This search looks for the pressure at which the minimum direct gap of Hf3TiS8 (I-42m) hits 0.561 eV to within 0.004 eV, using PBEsol as implemented in GPAW. The setup allows runs at 0, 3, 6 and 9 GPa and at nothing in between.

We start at 0 GPa and get 0.622 eV. Because the first run already used an extreme setting and its value was too high, the search can only move in one direction. We tried 6 GPa next, which gives 0.559 eV. This is within the tolerance, and the search is complete after two runs. For exactly 0.561 eV, interpolation between the runs gives about 5.81 GPa.